Search among crystals that contain aluminium for a specified band gap

Among 11 crystals that contain aluminium, one is sought whose band gap equals 3.97 eV to within 0.10 eV. Calculations with LDA in GPAW 26.7.0 are made for a single candidate at a time. Note on method: the structures were relaxed with r2SCAN ahead of, and independently of, the calculations reported here. Each candidate's mean atomic mass is known beforehand and is given in the table below.

```
candidate,structure,mean atomic mass (u)
AlCu2Ir,R3m,87
AlGa3InBP6,P1,46
HfZn3Al3,R-3m,65
AlWN2,P3m1,60
AlGa5Sb4As2,Cm,84
Al2GaAs2P,Imm2,51
LuAl2GaO6,R3,39
Ga3AlN4,Cm,37
AlIr,P2_13,110
AlGaAg2Te4,I-4,103
AlCuSe2,P-4m2,62
```

Among crystals that contain aluminium, a higher mean atomic mass has mostly gone with a smaller band gap in earlier results. This trend is used to choose which candidate to try.

First to be calculated is HfZn3Al3, with a band gap of 0.00 eV. Since the result is below the target, LuAl2GaO6 is chosen next for its lower mean atomic mass of 39 u. Its result is 3.92 eV. This meets the target of 3.97 eV to within tolerance, and the search among the crystals ends.